To find which of 12 crystals of space group I-4 that contain sulfur has a longitudinal speed of sound of 5.85 km/s within 0.10 km/s, candidates are calculated one at a time with PBEsol in VASP.

The candidates and their volume per atom, as found in earlier calculations, are as follows.

| candidate | volume per atom (Å³) |
|---|---|
| Ga2HgS4 | 22.20 |
| AlGaAg2S4 | 20.79 |
| InTlAg2S4 | 24.37 |
| CaAl2S4 | 22.00 |
| Al2HgS4 | 22.13 |
| CdSO4 | 17.76 |
| LiSiBS4 | 17.98 |
| In2HgS4 | 25.25 |
| InAsS4 | 25.10 |
| ZnBeGaCuS4 | 17.37 |
| ZnInCdCuS4 | 21.31 |
| AlGaCdS4 | 22.08 |

For crystals of space group I-4 that contain sulfur, earlier results suggest that the longitudinal speed of sound is mostly lower where the volume per atom is larger. The choice of candidates follows this trend. The search starts with InAsS4, whose longitudinal speed of sound comes out as 3.02 km/s. Since the value is too low, the search turns to a smaller volume per atom, choosing LiSiBS4 (17.98 Å³). It gives 5.96 km/s. Since the value is too high, the search turns to a larger volume per atom, choosing AlGaAg2S4 (20.79 Å³). It gives 4.82 km/s. The search ended without a match. Judging by the results so far and the rule that guided the search, the wanted crystal should have a volume per atom between 17.98 Å³ and 20.79 Å³, but none of the untried candidates falls in that range. The closest result was that of LiSiBS4, at 5.96 km/s.